## Tuning the in-plane stress of VMoN2 (P-3m1) by biaxial strain in the (0001) plane

Calculations with MACE-MPA-0 in MACE 0.3.16 are used to determine the biaxial strain in the (0001) plane at which VMoN2 (P-3m1) has an in-plane stress of -7.0 GPa, within 1.0 GPa. Calculations are available only at -2.4, -1.2, +1.2 and +2.4 %, so the question can be answered only for these settings.

At +2.4 %, the initial calculation yields 12.0 GPa. It is known that more stretching needs more tensile stress. With the current value too high, the search therefore continues at +1.2 %, where the result is 6.5 GPa. Drawing a straight line through the two most recent results puts the target near -1.7 %. The closest setting that can be used, -1.2 %, yields -7.5 GPa. That value is acceptable, and the search is complete.